This memo sets out a search among 10 crystals of space group I-4 for a band gap of 7.7 eV within 0.2 eV, calculating one candidate at a time with WC in GPAW. Structural relaxation was carried out separately, with PBEsol, prior to these calculations. For guidance, the mean atomic mass of each candidate, already known, is tabulated below.

```
candidate   mean atomic mass (u)
Ga5AsP4                       55
Mg5Te4Se                      71
Al5AsP4                       33
LiIn2AgS4                     59
GaInTe5                      118
BPO4                          18
GaPO4                         27
LiIn2AgSe4                    83
LaScAlBiO6                    52
LiIn2AgTe4                   107
```

In crystals of space group I-4, earlier calculations show the band gap tending to be smaller when the mean atomic mass is higher. Candidates are chosen with this in mind.

GaPO4 was calculated first and gives 4.9 eV.

This is below the target, so a crystal with a lower mean atomic mass was chosen next: BPO4, whose mean atomic mass is 18 u. It gives 7.8 eV.

That matches the target of 7.7 eV, so this is the crystal being looked for.